For HfAu2 (I4/mmm), the question was at which pressure its minimum optical phonon frequency would equal 108.9 cm⁻¹, within 0.8 cm⁻¹. It was answered with PBEsol calculations run in VASP 6.6.1. The settings open to the runs were limited to 0, 3, 6 and 9 GPa.

At 0 GPa, the first result was 98.6 cm⁻¹. Because the first run had already used an extreme setting and its value was too low, the search could only move in one direction. The next run used 6 GPa, which gave 109.0 cm⁻¹. This met the target within the tolerance. In all, two runs were made.